The question is at which biaxial strain in the (100) plane the mean nearest-neighbour distance of ZnCdSi2As4 (I-4) reaches 2.4180 Å, within 0.0010 Å. We answer it with PET-MAD-S 1.6 calculations in UPET. The settings we can actually compute are -1, 0, +1 and +2 %, and no others.

The first run, at 0 %, gives 2.4110 Å. So far the result is too low. The physics helps here: stretching a crystal usually moves its atoms apart. Following that, we run +1 % and obtain 2.4185 Å. +1 % gives 2.4185 Å, which is within range of 2.4180 Å. We are done after two runs. Exactly 2.4180 Å lies, by interpolation, at about +0.93 %.